Screening crystals of space group I-4 for a target band gap

Target: a band gap of 1.80 eV, within 0.06 eV, among 8 crystals of space group I-4. Candidates are calculated one at a time with r2SCAN in the unnamed plane-wave code. For each candidate, the mean nearest-neighbour distance is already available from earlier calculations. Values are listed below.

```
candidate,mean nearest-neighbour distance (Å)
Zn2SiGeP4,2.29
NaCuRe2O8,1.80
Zn2SiGeAs4,2.40
ZnAg2SnS4,2.40
Ga2CuAgSe4,2.45
Si4GeC5,1.89
Zn2SiGeSb4,2.61
HfGe2SnO8,1.83
```

Among crystals of space group I-4, a larger mean nearest-neighbour distance mostly goes with a smaller band gap, according to earlier results. The search uses this. Candidate 1, ZnAg2SnS4: band gap 0.96 eV. That is too low. Next comes a crystal with a smaller mean nearest-neighbour distance: Zn2SiGeP4, at 2.29 Å. It gives 1.39 eV. Below target. Si4GeC5, whose mean nearest-neighbour distance is smaller at 1.89 Å, gives 1.81 eV. This crystal matches the target of 1.80 eV. The search ends after three runs.